Screening of films with (11-20) faces for a chosen electron affinity

The question here is which of 12 films with (11-20) faces has an electron affinity of 4.3 eV, within 0.1 eV. I calculated the electron affinity for one candidate at a time with r2SCAN in VASP. The geometry of each crystal comes from a prior relaxation with PBEsol. The band gap of each candidate is known from earlier calculations and is listed in the following table.

```
candidate	crystal structure	film	band gap (eV)
Al4SbAs2P(11-20)	R3m	6.1 Å	0.25
Ga2AsP(11-20)	R3m	7.8 Å	1.35
B2PN(11-20)	P3m1	5.8 Å	1.10
GeSn4Te5(11-20)	R-3m	4.4 Å	0.74
NaBiS2(11-20)	R-3m	8.0 Å	2.11
Al3AsP2(11-20)	P3m1	3.9 Å	2.46
La2MgHfSO5(11-20)	–	11 Å, S at the surface	3.52
NaBiTe2(11-20)	R3m	5.2 Å	1.20
Ge(11-20)	P6_3/mmc	12.0 Å, H-capped	1.14
YScAlN3(11-20)	P3m1	6.4 Å	1.76
AlAs(11-20)	wurtzite	12.0 Å	1.92
Al2Ga3P5(11-20)	R3m	3.9 Å	2.27
```

Among films with (11-20) faces, a larger band gap has mostly gone with a smaller electron affinity in earlier results. This guided the choice of candidates.

A first calculation for Al4SbAs2P(11-20) gave 5.1 eV.

This is too high, so I turned to a crystal with a larger band gap: B2PN(11-20), whose band gap is 1.10 eV. It gave 4.3 eV.

That places the crystal within the tolerance, and the search among the candidates ended there.